Screening of crystals of four elements for a target minimum direct gap

The aim was to identify, among 10 crystals of four elements, a crystal whose minimum direct gap equals 0.72 eV to within 0.04 eV. Calculations at the PBE level were run with GPAW for one candidate at a time. Structural relaxation had been performed with rev-vdW-DF2 before the calculations reported here.

Known values of the mean atomic mass for the candidates are listed as follows.

```
candidate,structure,mean atomic mass (u)
YGeSb3Te7,P3m1,118
Zr3Hf2Se3S7,P3m1,73
Pb2SbAsTe5,P3m1,139
ScGeSb3Te7,P3m1,115
PtSnP2Se6,C2,85
TaPb2SbO6,Pmm2,81
W3MoTe3Se5,P3m1,119
MoSiH4N2,Amm2,20
Ge8TeSe5S2,Pm,73
GaB5P3N3,P-6m2,22
```

Since, for crystals of four elements, a higher mean atomic mass has mostly been accompanied by a smaller minimum direct gap in earlier results, candidates are chosen with this in view.

1. A first calculation for Zr3Hf2Se3S7 gave 0.97 eV.
2. Since the last result was too high, a candidate with a higher mean atomic mass was taken. For PtSnP2Se6 (85 u), 0.74 eV was obtained.

This crystal is therefore the one that was sought, and the search is ended.